My question here is which of 11 crystals of space group I-4m2 that contain arsenic reaches a mean nearest-neighbour distance of 2.62 Å, with a tolerance of 0.02 Å. I answered it by calculating candidates one after another with PBEsol in GPAW. To guide the search, I use the mean atomic mass, which is known for all candidates and given below.

```json
[
  {"candidate": "SrMnAuAs2", "mean atomic mass (u)": 97.9},
  {"candidate": "CaMnFeAs2", "mean atomic mass (u)": 60.1},
  {"candidate": "In2BAs3", "mean atomic mass (u)": 77.5},
  {"candidate": "AlGa3In4As8", "mean atomic mass (u)": 80.9},
  {"candidate": "Al2BAsP2", "mean atomic mass (u)": 33.6},
  {"candidate": "GaIn2SbAs2", "mean atomic mass (u)": 95.2},
  {"candidate": "Al2BAs3", "mean atomic mass (u)": 48.3},
  {"candidate": "Al3BiAs2", "mean atomic mass (u)": 73.3},
  {"candidate": "Ga2BAs3", "mean atomic mass (u)": 62.5},
  {"candidate": "CaCoAgAs2", "mean atomic mass (u)": 71.3},
  {"candidate": "AlB2AsP2", "mean atomic mass (u)": 30.9}
]
```

In earlier results for crystals of space group I-4m2 that contain arsenic, the mean atomic mass and the mean nearest-neighbour distance have mostly risen together, a higher mean atomic mass going with a larger mean nearest-neighbour distance. I follow this trend in picking the next candidate.

For CaMnFeAs2, the first candidate, I obtain 2.50 Å. The result is below the target. Moving to a higher mean atomic mass, I took Al3BiAs2, at 73.3 u, which gives 2.53 Å. As the value is too low, I went on to AlGa3In4As8, whose mean atomic mass of 80.9 u is higher. The calculation gives 2.52 Å. The result for AlGa3In4As8 moved away from the target, contrary to the rule of thumb, so the mean atomic mass is evidently not all that matters. I continue the search nonetheless. As the value is too low, I went on to GaIn2SbAs2, whose mean atomic mass of 95.2 u is higher. The calculation gives 2.60 Å. With this, I have found the crystal sought. The search took four runs.